The task is to find, among 10 crystals of three elements, a crystal whose Young's modulus is 43 GPa, within 10 GPa. Each candidate is calculated in turn with PET-OMat-S as implemented in UPET 0.3.1. For each candidate, the mean nearest-neighbour distance from earlier calculations is given in the table below.

| candidate | mean nearest-neighbour distance (Å) |
|---|---|
| TaNb3C4 (C2/m) | 2.237 |
| VW2N3 (P-6) | 2.028 |
| TiSiC2 (Cm) | 1.935 |
| Li4PCl (R-3m) | 2.452 |
| Ti3MoN2 (Imm2) | 2.034 |
| Al3GaS6 (R3) | 2.400 |
| VPt2Si (P2_1/m) | 2.463 |
| Mg5HgS6 (P3m1) | 2.478 |
| MgZnO2 (I-42d) | 1.994 |
| YAl7N8 (P4/mmm) | 1.981 |

In crystals of three elements, as earlier results show, those with a larger mean nearest-neighbour distance mostly have a lower Young's modulus. The search is directed accordingly.

The search begins with MgZnO2. Its Young's modulus is 120 GPa. Because this is too high, the search moves to VW2N3, a crystal with a larger mean nearest-neighbour distance of 2.028 Å. Its result is 274 GPa. Contrary to the rule of thumb, VW2N3 takes the result further from the target. The mean nearest-neighbour distance evidently does not decide alone, and we continue. Since the result is too high, the next candidate should have a larger mean nearest-neighbour distance. We choose Li4PCl, with 2.452 Å, and obtain 40 GPa. This crystal is therefore the one that was sought, and the search ends after three runs.